To find the pressure at which ZrGeO4 (I4_1/a) attains an elastic constant C13 of 138.3 GPa, within 3.0 GPa, we performed a series of PBEsol calculations with VASP. Since runs are possible only at 0, 5, 10 and 15 GPa, the answer is restricted to these values.

Starting at 5 GPa, we obtain 154.1 GPa. As this exceeds the target and the direction of the dependence was not yet known, we made a second run at 15 GPa and obtained 187.0 GPa. A straight line through the last two results reaches the target at about 0.2 GPa. The nearest available setting is 0 GPa, which gives 136.9 GPa. This value lies within the tolerance, so the search was complete after three runs.